Which of the sheets that contain sulfur reaches the wanted ionisation energy

This workflow searches 8 sheets that contain sulfur for one whose ionisation energy equals 6.742 eV to within 0.060 eV, calculating candidates one after another with LDA in CP2K. A prior relaxation with PBE+D3(BJ) provided the crystal structures on which these calculations are based. As a starting point, the workflow draws on earlier calculations of the band gap, listed here for every candidate.

| candidate | form | band gap (eV) |
|---|---|---|
| Bi2Sb2Te3S3 | single layer | 0.6 |
| SnS2 | single layer | 1.4 |
| Ga3SeS2 | 2 layers | 1.5 |
| Mo2SeS3 | 2 layers | 1.1 |
| AgSO3F | 2 layers | 1.9 |
| MoS2 | single layer | 1.8 |
| Sc2Sb2Te3S3 | single layer | 0.9 |
| InS | 5 layers | 1.2 |

Since, among sheets that contain sulfur, the ionisation energy has mostly been higher where the band gap is larger, the workflow takes this into account when choosing the next candidate.

Beginning with Bi2Sb2Te3S3, the workflow obtains an ionisation energy of 5.420 eV. This is too low, so the next candidate should have a larger band gap. The choice is Ga3SeS2, whose band gap is 1.5 eV, and it gives 5.791 eV. Since the result lies below the target, a crystal with a larger band gap is taken next: AgSO3F, at 1.9 eV, which gives 7.040 eV. The linear estimate from the last two results is a band gap of about 1.8 eV. Among those left, MoS2 lies closest (1.8 eV) and gives 6.029 eV. With the results in hand, the search comes to an end without a crystal that fits. Both the guiding rule and the values so far indicate a band gap between 1.8 eV and 1.9 eV for the wanted crystal, but the untried candidates all fall outside that range. The best approach to 6.742 eV was AgSO3F's, at 7.040 eV.